**Which of the crystals of space group Fd-3m has the wanted maximum zone-centre phonon frequency without LO shift**

Question: which of 9 crystals of space group Fd-3m has a maximum zone-centre phonon frequency without LO shift of 842.5 cm⁻¹, within 30.0 cm⁻¹? Method: MACE-MPA-0 in MACE 0.3.16, one candidate per run. The mean nearest-neighbour distances of the candidates come from earlier calculations. They are as follows.

<table>
<tr><th>candidate</th><th>mean nearest-neighbour distance (Å)</th></tr>
<tr><td>Lu2Si2O7</td><td>1.89</td></tr>
<tr><td>KTe2O6</td><td>2.13</td></tr>
<tr><td>LiAl</td><td>2.75</td></tr>
<tr><td>KRu2S6</td><td>2.44</td></tr>
<tr><td>RbOs2Se6</td><td>2.61</td></tr>
<tr><td>Ta2Zn2O7</td><td>2.04</td></tr>
<tr><td>LiIn</td><td>2.98</td></tr>
<tr><td>AlCd</td><td>2.99</td></tr>
<tr><td>SnS2</td><td>2.59</td></tr>
</table>

For crystals of space group Fd-3m, the maximum zone-centre phonon frequency without LO shift mostly falls as the mean nearest-neighbour distance rises. Earlier results show this. The choice of the next candidate follows it.

LiIn is calculated first. It gives 262.9 cm⁻¹. This is too low. A crystal with a smaller mean nearest-neighbour distance is next: Ta2Zn2O7, with 2.04 Å. It gives 934.7 cm⁻¹. Linear estimate from the last two results: mean nearest-neighbour distance of about 2.17 Å. Nearest remaining candidate: KTe2O6, at 2.13 Å. Result: 508.8 cm⁻¹. Search closed without a match after three runs. The results so far and the search rule put the wanted mean nearest-neighbour distance between 2.04 Å and 2.13 Å. No untried candidate has a mean nearest-neighbour distance in that interval. The closest result was that of Ta2Zn2O7, at 934.7 cm⁻¹.